This record addresses the following question: at which thickness of a hydrogen-capped film with (111) faces does the electron affinity of Si (diamond) reach 3.751 eV, within 0.020 eV? The answer is determined by calculations with rSCAN in VASP 6.6.1. Before the present calculations, each structure was relaxed with r2SCAN. Results exist for the settings 6.3, 9.4, 12.6 and 15.7 Å only. Intermediate settings were not computed.

Starting at 6.3 Å, the value obtained is 3.458 eV. A value that is too low at the outermost setting leaves only one direction open. This was the outcome of the first run, and the search continued with 12.6 Å, which gave 3.758 eV. This is within the tolerance, and the search ends here.